# Crystals that contain iron screened for a target longitudinal speed of sound

From a set of 10 crystals that contain iron, a crystal with a longitudinal speed of sound of 4.9 km/s (tolerance 0.1 km/s) is sought. The calculations are carried out with MACE-MPA-0 in MACE, for one candidate at a time.

The table below gives the known mean atomic mass for every candidate.

| candidate | mean atomic mass (u) |
|---|---|
| La3Al2FeO9 (Cmmm) | 45 |
| MnFePd2 (Pmmm) | 81 |
| Nb2FeRu (P4/mmm) | 86 |
| ZnFe2B2 (Cmmm) | 40 |
| Mn5Fe3Co4 (Pmmm) | 56 |
| MnFePt6 (P4/mmm) | 160 |
| Fe2Ni3Pt2 (I4/mmm) | 97 |
| Ba2NbFeO6 (P4/mmm) | 52 |
| FeNi2 (Cmcm) | 58 |
| MnFePt (Fmm2) | 102 |

For crystals that contain iron, previous results show a tendency for the longitudinal speed of sound to be lower where the mean atomic mass is higher. This is used to guide the search. The first candidate is MnFePt6, whose longitudinal speed of sound comes out as 4.5 km/s. This lies below the target. With its lower mean atomic mass of 102 u, MnFePt is calculated next and gives 4.2 km/s. Contrary to expectation, MnFePt gives a value further from the target. The mean atomic mass is evidently not the only factor, and the search proceeds. With the value too low, MnFePd2 is chosen next for its lower mean atomic mass of 81 u. The calculation returns 5.1 km/s. A straight line through the last two results puts the target at a mean atomic mass of about 86 u. Among the remaining candidates, Nb2FeRu comes nearest, with 86 u, and it gives 5.3 km/s. The result for Nb2FeRu moved away from the target, contrary to the rule of thumb, which shows that the mean atomic mass alone does not decide the outcome. The search continues. With the value too high, Fe2Ni3Pt2 is chosen next for its higher mean atomic mass of 97 u. The calculation returns 4.9 km/s. This crystal therefore meets the target of 4.9 km/s within the tolerance and is the one sought.